Calculations with PBE+D3 in SIESTA were used to find at which biaxial strain in the (001) plane the minimum direct gap of Al8Se5S3 (Pm) came to 1.016 eV, within 0.008 eV. Relaxed structures were taken from prior PBE+D3(BJ) calculations. Only 0, +0.8, +1.6 and +2.4 % were available as settings for the runs.

The first run, at 0 %, gave 1.185 eV.

Because the first run had already used an extreme setting and its value was too high, the search could only move in one direction. The next run used +1.6 %, which gave 1.076 eV.

A straight line through the last two runs reached the target at about +2.48 %. The nearest available setting was +2.4 %, which gave 1.020 eV.

That value was close enough to 1.016 eV, and the search stopped there, having taken three runs.

The following table records every run described above, in order of execution.

| strain (%) | minimum direct gap (eV) |
|---|---|
| 0 | 1.185 |
| 1.6 | 1.076 |
| 2.4 | 1.020 |